The aim is to find, among 14 crystals of four elements, a crystal whose effective electron mass is 0.36 mₑ to within 0.02 mₑ. Candidates were calculated one after another using PBE in CP2K. All calculations start from structures relaxed with PBEsol.

Values of the band gap from earlier calculations are available for all candidates and are shown in the table.

```
candidate    structure  band gap (eV)
Al4GaInAs6        P3m1            0.7
Y2ScInN4          R-3m            0.8
Ba2ZrHfO6        Fm-3m            3.3
Sc4ZnCdO8        F-43m            3.1
SrHf2PbO6        Fm-3m            3.2
ZnCd2SeS2         P3m1            0.7
Sc3Zn2AlO8        R-3m            3.3
HfCdAs2O8        I-4m2            2.9
BaHfAl2O6       P4/mmm            2.1
Sr4ZrTi3O12       Pmmm            2.0
Li4YTaO6            C2            4.1
Sr2Ca2SiGe      Pmn2_1            0.4
Zn2AlIn3O8        R-3m            1.7
AlGaIn6N8         P3m1            0.4
```

In earlier results for crystals of four elements, crystals with a larger band gap have mostly shown a larger effective electron mass. This observation is used to choose among the candidates. For Sr2Ca2SiGe, the first candidate, the calculated effective electron mass is 0.19 mₑ. The next candidate is Zn2AlIn3O8, selected for its larger band gap of 1.7 eV, since the previous value was too low. Its result is 0.22 mₑ. To raise the result, a candidate with a larger band gap is needed. HfCdAs2O8, at 2.9 eV, gives 0.37 mₑ. Since the value is within the tolerance, this crystal is identified as the one sought, and no further candidates need to be examined.